The target was a minimum direct gap of 1.04 eV for SiAsCl (Ima2), with a tolerance of 0.01 eV, and the setting to find was the pressure. All runs used PBE+D2 in Quantum ESPRESSO. I used structures that had been relaxed beforehand with PBE+D3(BJ). Runs were possible at 0, 0.5, 1 and 1.5 GPa and at no other settings.

My first run was at 1.5 GPa. It gave 0.88 eV. The result from the first run, made at an end setting, was too low. Because no setting existed past that end, the search could only continue in one direction, and 1 GPa gave 0.96 eV. From a linear estimate based on the last two runs, the target lay at about 0.50 GPa. I used 0.5 GPa, the nearest setting available, and got 1.04 eV. With that run inside the tolerance, the search was complete after three runs.

All runs mentioned so far are collected below in the order they were carried out.

```
pressure (GPa)  minimum direct gap (eV)
1.5                                0.88
1                                  0.96
0.5                                1.04
```